**Matching a set electron affinity within films with (11-20) faces**

Which of the 14 films with (11-20) faces reaches an electron affinity of 4.23 eV, within 0.04 eV, follows from calculations with PBEsol in GPAW, run for one candidate at a time. For each candidate, the mean nearest-neighbour distance is already known from earlier calculations:

| candidate | crystal structure | film | mean nearest-neighbour distance (Å) |
|---|---|---|---|
| ZnHgTeSe(11-20) | P3m1 | 4.3 Å | 2.47 |
| InBAs2(11-20) | R3m | 7.6 Å | 2.19 |
| ScAgS2(11-20) | R3m | 3.7 Å | 2.43 |
| Al3AsP2(11-20) | P3m1 | 7.8 Å | 2.36 |
| GeSnPCl(11-20) | R3m | 3.9 Å | 2.53 |
| ZnCdHgTe3(11-20) | P3m1 | 6.7 Å | 2.68 |
| AlGaSbAs(11-20) | P3m1 | 4.2 Å | 2.46 |
| Zn2HgTe3(11-20) | P3m1 | 8.8 Å | 2.62 |
| B2PN(11-20) | P3m1 | 5.8 Å | 1.57 |
| AlGeP(11-20) | P3m1 | 3.9 Å | 2.33 |
| CuCl(11-20) | wurtzite | 5.6 Å | 2.23 |
| Ge3TeSeS(11-20) | P3m1 | 9.9 Å | 2.52 |
| CsLuS2(11-20) | R-3m | 5.9 Å | 2.80 |
| GaAlAs2(11-20) | R3m | 16.0 Å | 2.45 |

Among films with (11-20) faces, a larger mean nearest-neighbour distance mostly goes with a smaller electron affinity, according to earlier results. The search uses this to choose candidates. The search starts with CsLuS2(11-20), whose electron affinity comes out at 2.14 eV. Too low. A candidate with a smaller mean nearest-neighbour distance follows, namely B2PN(11-20) at 1.57 Å, and yields 4.49 eV. Since the value lies above the target, the search picks InBAs2(11-20), whose mean nearest-neighbour distance of 2.19 Å is larger. It gives 4.35 eV. A linear estimate from the last two results places the target near a mean nearest-neighbour distance of 2.72 Å. The closest candidate left is ZnCdHgTe3(11-20), at 2.68 Å, which yields 3.83 eV. By a linear estimate, the target corresponds to a mean nearest-neighbour distance of about 2.30 Å. Of the candidates left, AlGeP(11-20) with 2.33 Å comes closest and returns 4.23 eV. The crystal therefore fits the target, which ends the search.